Calculations with r2SCAN+D3(BJ) in the unnamed plane-wave code are made for one candidate after another, to find which of 11 crystals of space group R3m has a maximum zone-centre phonon frequency without LO shift of 231 cm⁻¹ within 10 cm⁻¹.

The table below lists the mean nearest-neighbour distance for each candidate, taken from earlier calculations.

| candidate | mean nearest-neighbour distance (Å) |
|---|---|
| KNbO3 | 2.07 |
| AlInBiAs | 2.57 |
| GaSe | 2.44 |
| InSe | 2.64 |
| ScSbTeSe2 | 2.80 |
| NbSe2 | 2.60 |
| ZnSnSe2 | 2.54 |
| WS2 | 2.40 |
| NbTe2 | 2.80 |
| GaAlP2 | 2.29 |
| WO2 | 2.03 |

Previous calculations on crystals of space group R3m show a tendency for the maximum zone-centre phonon frequency without LO shift to be lower when the mean nearest-neighbour distance is larger, and this informs the selection.

1. The calculation for NbSe2, the first candidate, gives a maximum zone-centre phonon frequency without LO shift of 284 cm⁻¹.
2. As the value is above the target, InSe is tried next, having a larger mean nearest-neighbour distance (2.64 Å). It yields 228 cm⁻¹.

This crystal fulfils the requirement. No further candidates are examined.